Problem: at which share of As replaced by N does the volume per atom of BAs (zinc blende) reach 12.67 Å³, to within 0.40 Å³? This is answered by calculations with PBEsol in Quantum ESPRESSO. The available settings are 0, 25, 50, 75 and 100 %. Runs cannot be performed anywhere else.

We start at 75 % and obtain 7.69 Å³. Since the result falls short of the target and one run gives no direction, we next try 25 % and obtain 11.44 Å³. A linear estimate from the last two runs puts the target near 9 %. We take the closest setting, 0 %, and obtain 13.66 Å³. No setting meets the tolerance. The neighbouring settings 0 % and 25 % give results either side of the target of 12.67 Å³, but neither lies close enough. The nearer is 0 %, with 13.66 Å³, and a straight line between the two results reaches 12.67 Å³ at about 11 %.